The pressure at which CaC2 (I4/mmm) reaches a chosen volume per atom

The task is to find the pressure at which the volume per atom of CaC2 (I4/mmm) reaches 12.381 Å³, within 0.100 Å³. We answer it with PBEsol calculations in Quantum ESPRESSO 7.5. Here the available settings are 0, 5, 10, 15 and 20 GPa, and results exist for no others.

At 0 GPa, the first run gives a value of 15.390 Å³. We know that pressure lowers the volume per atom. With the value so far too high, this tells us to continue with 5 GPa, and that run yields 14.316 Å³. The linear estimate from the last two runs is about 14.0 GPa, so the next run is at the nearest available setting, 15 GPa. It gives 12.927 Å³. On a straight line through the last two points, the target lies at about 18.9 GPa. The closest setting we can use is 20 GPa, and there the result is 12.418 Å³. Since this lies within the tolerance of the target value, we stop here, having made four runs in total.